**Elastic constant C12 among elemental crystals**

Here the target is an elastic constant C12 of 53.4 GPa, within 4.0 GPa. There are 11 elemental crystals to choose from. We work through them one at a time with LDA in CP2K.

Earlier calculations give the volume per atom of each candidate. They are listed below.

| candidate | structure | volume per atom (Å³) |
|---|---|---|
| As | bcc | 17.852 |
| V | bcc | 12.538 |
| Ca | I4/mmm | 40.112 |
| Te | P3_221 | 32.115 |
| Si | R-3 | 17.429 |
| K | bcc | 67.114 |
| In | bcc | 25.059 |
| Ag | fcc | 16.295 |
| Sn | P6_3/mmc | 32.932 |
| Sn | I4_1/amd | 26.034 |
| Sb | Pm-3m | 28.415 |

Among elemental crystals, a larger volume per atom mostly goes with a lower elastic constant C12. We use this to choose the next candidate. Our first choice is K. The calculation gives 4.0 GPa. The value falls short. We choose Ca next, since its volume per atom, 40.112 Å³, is smaller. It gives 21.6 GPa. This is below the target. Next comes Sb, whose volume per atom is smaller: 28.415 Å³. It gives 16.9 GPa. This goes the wrong way. Sb breaks the rule of thumb, which shows that the volume per atom alone does not decide. The search continues. A smaller volume per atom should bring the value up. So we try Ag, at 16.295 Å³. The result is 121.8 GPa. Drawing a straight line through the last two results suggests a volume per atom of about 24.198 Å³. Next is In, which comes nearest with 25.059 Å³. It returns 50.1 GPa. The search ends here. This crystal is the one.